Finding the biaxial strain in the (010) plane that gives SnSiO4 (Cmmm) a chosen minimum direct gap

I tried to determine the biaxial strain in the (010) plane at which SnSiO4 (Cmmm) reaches a minimum direct gap of 3.365 eV, allowing a deviation of 0.030 eV. All runs were done with HSE06 in PySCF. Before these calculations, I had relaxed the crystal structures with PBEsol. My calculations are limited to the settings 0, +0.5, +1 and +1.5 %.

At 0 %, where I began, the value came out as 3.694 eV. The starting setting was already at the limit of the range, and the value was too high, so only one direction was left to search. The run with +1 % gave 3.417 eV.

The value was getting closer but had not reached the target yet. I therefore tried +1.5 %, a bit further on, which gave 3.286 eV. Neither +1 % nor +1.5 % gives a result within the tolerance of the target, although the target of 3.365 eV lies between their results and the two settings are neighbours. The best I could get was 3.417 eV with +1 %. A straight line between the two results reaches the target at roughly +1.20 %.